## Adjustment of the volume per atom of Ti2SnPb3O9 (Pmm2) by variation of the biaxial strain in the (010) plane

Sought is the biaxial strain in the (010) plane at which Ti2SnPb3O9 (Pmm2) has a volume per atom of 14.896 Å³ (within 0.040 Å³). Calculations with PET-OMat-S in UPET are used for this. The runs are restricted to 0, +1.2, +2.4 and +3.6 %.

The search is started at 0 %, where 14.585 Å³ results. It is known that stretching a crystal usually gives it more volume. With the current value too low, the search was therefore moved to +1.2 %, which gave 14.794 Å³.

The search is continued in the same direction, to +2.4 %. This gives 15.014 Å³. No available setting gives a result within the tolerance. The target of 14.896 Å³ lies between the results for the neighbouring settings +1.2 % and +2.4 %, but neither result is close enough. The closest is +1.2 %, with 14.794 Å³. A straight line between the two results reaches 14.896 Å³ at about +1.8 %.